# Selection by formation energy among crystals that contain tungsten

r2SCAN calculations in VASP are used to identify, among 9 crystals that contain tungsten, a crystal whose formation energy equals −0.2285 eV/atom within 0.0500 eV/atom. One candidate is calculated at a time.

Earlier calculations provide the volume per atom of every candidate, and these values are collected below.

```
candidate  structure  volume per atom (Å³)
AlWMo2      P4_2/mmc                15.241
RbWN2F        P4/mmm                13.742
TiW2Si3           Cm                14.543
Ir3W        P6_3/mmc                14.528
TaPt2W5        P-4m2                16.010
Ta3AgPtW3       Pmmm                16.661
Ag4WMoO8       F-43m                14.479
TlW2BiO6        Pmm2                13.216
TaNbW2          Pmmm                16.809
```

In previous results for crystals that contain tungsten, the volume per atom and the formation energy tend to rise together, so a larger volume per atom is taken to indicate a higher formation energy when candidates are selected.

Calculation of the first candidate, TlW2BiO6, gives −1.5319 eV/atom. As the result is too low, TaPt2W5 is calculated next, its volume per atom of 16.010 Å³ being larger. It yields −0.0463 eV/atom. Linear estimation based on the last two results indicates a volume per atom of roughly 15.667 Å³. The candidate nearest to this, AlWMo2 at 15.241 Å³, results in −0.2020 eV/atom. With this value, the target of −0.2285 eV/atom is reached, and this crystal was taken as the answer after three runs.